# Screening crystals of two elements by mean nearest-neighbour distance

Among 12 crystals of two elements, we look for one with a mean nearest-neighbour distance of 1.900 Å ± 0.030 Å. Candidates are calculated one by one with SevenNet-l3i5 in SevenNet 0.13.0.

The mean atomic mass of each candidate is already known:

<table>
<tr><th>candidate</th><th>mean atomic mass (u)</th></tr>
<tr><td>RuSi (P2_13)</td><td>64.58</td></tr>
<tr><td>FeSi (P6/mmm)</td><td>41.97</td></tr>
<tr><td>SiGe (Pmma)</td><td>50.36</td></tr>
<tr><td>Ga3Ni2 (P-3m1)</td><td>65.31</td></tr>
<tr><td>CuIr (Cmmm)</td><td>127.88</td></tr>
<tr><td>Ta5Si3 (P6_3/mcm)</td><td>123.63</td></tr>
<tr><td>GeO2 (rutile)</td><td>34.88</td></tr>
<tr><td>GeO2 (P6_222)</td><td>34.88</td></tr>
<tr><td>MoGe2 (I4/mmm)</td><td>80.40</td></tr>
<tr><td>ZrNi3 (Cu3Au type)</td><td>66.83</td></tr>
<tr><td>TeO2 (P2_12_12_1)</td><td>53.20</td></tr>
<tr><td>TaZn2 (cubic Laves)</td><td>103.90</td></tr>
</table>

Earlier results for crystals of two elements show that those with a higher mean atomic mass mostly have a larger mean nearest-neighbour distance. This guides the choice.

Ta5Si3 is calculated first and gives 2.613 Å. Since the value is too high, the next candidate has a lower mean atomic mass: TeO2, with 53.20 u. Result: 1.900 Å. With this result the target 1.900 Å is met, and this crystal is the answer.